For ScInN2 (P3m1), the biaxial strain in the (0001) plane is sought at which the phonon-limited electron mobility at 300 K in the strained plane comes to 684 cm²/(V s) (within 20 cm²/(V s)). The runs use PBEsol in Quantum ESPRESSO. Mobilities combine HSE06 bands (VASP) with GGA electron–phonon couplings (Quantum ESPRESSO). Only the settings 0, +1.2, +2.4 and +3.6 % are available for runs.

At 0 % the first run gives 742 cm²/(V s). The value from the first run, taken at an end of the range, is too high. This leaves the settings on one side only, and +1.2 % comes next, giving 678 cm²/(V s). This matches the target of 684 cm²/(V s) within the tolerance, so the search ends after two runs. Interpolating between the runs gives about +1.09 % for exactly 684 cm²/(V s).